Here the mean nearest-neighbour distance of Ni2Ge (Pnma) should come out at 2.3838 Å, within 0.0002 Å. The unknown is the thickness of a film with (001) faces. We search for it with PET-OMat-S runs in UPET. Bear in mind that the runs are limited to 3.6, 7.3, 10.9 and 14.5 Å.

A first calculation at 10.9 Å gives 2.3843 Å. That is too high. One run cannot show which way to go, so we try a second setting, at 14.5 Å. It gives 2.3837 Å. That lies within the tolerance. The search is complete after two runs.